### Films that contain manganese screened by net spin moment per atom

Calculations with LDA in SIESTA were made for one candidate after another, to find among 12 films that contain manganese one with a net spin moment per atom of 1.659 μB within 0.030 μB. Structural relaxation had been carried out earlier with a different method, PBEsol.

The following table gives the density of states near the Fermi level of the candidates, as found in earlier calculations.

```json
[
  {"candidate": "MnCoP(010)", "crystal structure": "Pnma", "film": "6.8 Å", "DOS within 0.2 eV of the Fermi level (states/eV per atom)": 0.7},
  {"candidate": "MnFeCo2(110)", "crystal structure": "P4mm", "film": "3.4 Å", "DOS within 0.2 eV of the Fermi level (states/eV per atom)": 1.5},
  {"candidate": "MnRh2Sn(110)", "crystal structure": "Heusler", "film": "4.4 Å", "DOS within 0.2 eV of the Fermi level (states/eV per atom)": 0.7},
  {"candidate": "YMnAl(100)", "crystal structure": "P4/nmm", "film": "10.5 Å", "DOS within 0.2 eV of the Fermi level (states/eV per atom)": 1.1},
  {"candidate": "MnCoGe2(100)", "crystal structure": "C2/m", "film": "5.5 Å", "DOS within 0.2 eV of the Fermi level (states/eV per atom)": 0.7},
  {"candidate": "Mn3Sb2P(10-10)", "crystal structure": "–", "film": "10 Å, P at the surface", "DOS within 0.2 eV of the Fermi level (states/eV per atom)": 0.8},
  {"candidate": "NbMn(010)", "crystal structure": "Cmmm", "film": "8.9 Å", "DOS within 0.2 eV of the Fermi level (states/eV per atom)": 1.2},
  {"candidate": "MnFeNi2(110)", "crystal structure": "Pmmm", "film": "8.0 Å", "DOS within 0.2 eV of the Fermi level (states/eV per atom)": 1.4},
  {"candidate": "CaMnFeAs2(100)", "crystal structure": "I-4m2", "film": "5.7 Å", "DOS within 0.2 eV of the Fermi level (states/eV per atom)": 0.8},
  {"candidate": "Mn3Sn(0001)", "crystal structure": "P6_3/mmc", "film": "8.5 Å", "DOS within 0.2 eV of the Fermi level (states/eV per atom)": 1.4},
  {"candidate": "MnCoNiPt(110)", "crystal structure": "Pmm2", "film": "8.5 Å", "DOS within 0.2 eV of the Fermi level (states/eV per atom)": 1.3},
  {"candidate": "Mn5Al3Co10Sn2(110)", "crystal structure": "–", "film": "10 Å, Sn at the surface", "DOS within 0.2 eV of the Fermi level (states/eV per atom)": 0.9}
]
```

Since earlier results for films that contain manganese had mostly paired a higher density of states near the Fermi level with a larger net spin moment per atom, this relation was used to pick the next candidate.

1. First, Mn5Al3Co10Sn2(110) was calculated, giving 0.957 μB.
2. The result fell short of the target, and MnCoNiPt(110), whose density of states near the Fermi level was 1.3 states/eV per atom, was chosen for its higher density of states near the Fermi level. It gave 1.511 μB.
3. A result that low called for a higher density of states near the Fermi level. The next candidate, MnFeNi2(110), with a density of states near the Fermi level of 1.4 states/eV per atom, gave 1.661 μB.

This crystal was the one sought, and no further candidates were examined.